Finding the share of W replaced by Ta at which W (bcc) reaches the wanted bulk modulus

The task is to find the share of W replaced by Ta giving W (bcc) a bulk modulus of 312.89 GPa, to within 6.00 GPa. Runs are done with PBEsol in Quantum ESPRESSO 7.5. The available settings are limited to 0, 12.5, 50, 87.5 and 100 %.

We start at 100 % and obtain 206.52 GPa. Since the first run, at an extreme setting, came out too low, settings on only one side are left. Next: 50 %, giving 267.09 GPa. A straight line through the last two runs reaches the target at about 12 %. The nearest available setting, 12.5 %, gives 314.11 GPa. This is close enough to the target, and the search ends after three runs.